Question: which of 10 films that contain tellurium has an electron affinity of 4.069 eV, within 0.030 eV? The electron affinity is calculated with PBE in VASP 6.6.1, one candidate at a time. Lattice parameters and atomic positions come from an earlier relaxation with PBEsol. The candidates and their band gap, taken from earlier calculations:

```
candidate,crystal structure,film,band gap (eV)
AlAgTe2(11-20),P3m1,8.8 Å,1.20
CaTe(110),–,"9 Å, Ca at the surface",1.58
Ge2Sb2Te5(110),P-1,10.1 Å,0.25
GePb4Te4Se(11-20),R3m,4.4 Å,0.98
TlMo3Te3(0001),P6_3/m,9.1 Å,0.17
Ge4SnTe5(010),Cm,8.4 Å,0.50
LiAuTe4(010),P2/c,13.1 Å,0.52
GeSnTeSe(010),Cm,6.3 Å,0.49
SrPbTe2(110),–,"9 Å, Pb at the surface",0.81
CdTe(110),zinc blende,9.2 Å,1.50
```

Trend for films that contain tellurium from earlier results: larger band gap, mostly smaller electron affinity. The search follows this trend.

Starting with CaTe(110) gives 2.831 eV. Below target, so the next choice is Ge2Sb2Te5(110), with a smaller band gap of 0.25 eV. It yields 4.384 eV. A straight line through the last two results puts the target at a band gap of about 0.52 eV. Of the remaining candidates, LiAuTe4(010) comes nearest (0.52 eV). It gives 3.657 eV. The straight line through the two latest results reaches the target near a band gap of 0.37 eV. The nearest candidate left is GeSnTeSe(010), at 0.49 eV, which gives 4.085 eV. This meets the target within the tolerance, and the search among the crystals ends here.